Here is how I searched the 8 films with (11-20) faces for one with an ionisation energy of 2.2 eV, to within 0.1 eV. Each ionisation energy was calculated separately with PBE in VASP. Earlier calculations give the band gap for every candidate, and I have collected these in the following table.

```
candidate       crystal structure   film  band gap (eV)
HgCdSe2(11-20)               P3m1  8.8 Å           1.06
Hf2SN2(11-20)            P6_3/mmc  7.2 Å           1.82
ScAgS2(11-20)                 R3m  7.5 Å           1.80
In2SbP(11-20)                P3m1  4.4 Å           1.64
LiO(11-20)               P6_3/mmc  6.3 Å           2.26
Sc3InN4(11-20)               R-3m  6.5 Å           0.98
Sr2NF(11-20)                 R-3m  3.8 Å           0.47
ScGaN2(11-20)                P3m1  8.5 Å           1.76
```

Earlier results for films with (11-20) faces show that those with a larger band gap mostly have a higher ionisation energy, and I used this to guide the choice.

1. To begin with I took Sc3InN4(11-20), which gave 4.0 eV.
2. This was too high, which called for a smaller band gap. I chose Sr2NF(11-20) at 0.47 eV, and the result was 2.2 eV.

That matches 2.2 eV, so this crystal is the one the search was after.